To see at which pressure SnSiO4 (F-43m) attains a minimum direct gap of 3.243 eV, within 0.009 eV, we run a sequence of calculations with RPBE in VASP. The crystal structures were relaxed beforehand with PBEsol. We should keep in mind that runs can only be made at the following settings: 0, 0.5, 1, 1.5 and 2 GPa.

The first run, at 0.5 GPa, gives 3.109 eV. We are too low, but one run does not show which direction raises the value. A second run at 1 GPa gives 3.155 eV. A linear estimate from the last two runs puts the target at roughly 1.96 GPa. The nearest setting is 2 GPa, which gives 3.244 eV. This is within the tolerance, and the search is complete after three runs.